Among 11 crystals of four elements, the goal is a band gap of 5.3 eV, within 0.2 eV. Candidates are calculated individually with HSE06 using the unnamed code. For the structures themselves, a relaxation with LDA was done first, and these calculations start from it.

As a guide, the mean atomic mass of all candidates is listed here.

| candidate | structure | mean atomic mass (u) |
|---|---|---|
| BaRu2PbO6 | Imm2 | 64.3 |
| Zr2HfWI12 | R-3m | 129.2 |
| LaLuAl2O6 | P4/mmm | 46.4 |
| Ga2In2Bi3F3 | R3 | 105.3 |
| BaSr2Zn3O6 | C2 | 50.4 |
| KLaZr2O6 | I-42m | 45.6 |
| AlGa4In3Sb8 | R3m | 101.5 |
| Al3Ga4InSb8 | R3m | 90.5 |
| YInCdO4 | R3m | 54.3 |
| InBiSO2 | I4mm | 77.6 |
| TiSnSO2 | Pmm2 | 46.1 |

Earlier results show that, for crystals of four elements, those with a higher mean atomic mass mostly have a smaller band gap. The choice of candidates follows this. For the first calculation I took Zr2HfWI12. The result is 0.0 eV. Too low, so the next choice is BaSr2Zn3O6, whose mean atomic mass is lower at 50.4 u. The result is 4.0 eV. The value is below the target. A crystal with a lower mean atomic mass is needed, so I took KLaZr2O6 (mean atomic mass of 45.6 u), and it gives 5.4 eV. This crystal matches the target within tolerance, which ends the search.